# Locating the strain along [0001] under uniaxial stress at which MgZnO2 (R-3m) reaches a target volume per atom

The question here is at which strain along [0001] under uniaxial stress the volume per atom of MgZnO2 (R-3m) reaches 9.998 Å³, within 0.010 Å³. We answer it with PBE calculations in Quantum ESPRESSO. We can run the calculation at -1.2, 0, +1.2 and +2.4 %, and at no other setting.

Our starting point is 0 %, which gives 9.893 Å³. The result so far is too low, and stretching a crystal usually gives it more volume. On that basis the search continues with +1.2 %, which returns 9.961 Å³. A straight line through the last two runs reaches the target at about +1.9 %. The nearest available setting is +2.4 %, which gives 10.031 Å³. No setting reaches the target of 9.998 Å³ within the tolerance. The neighbouring settings +1.2 % and +2.4 % give results on either side of it, but neither is close enough. The closest is +2.4 %, with 10.031 Å³. A straight line between the two results reaches the target at about +1.8 %.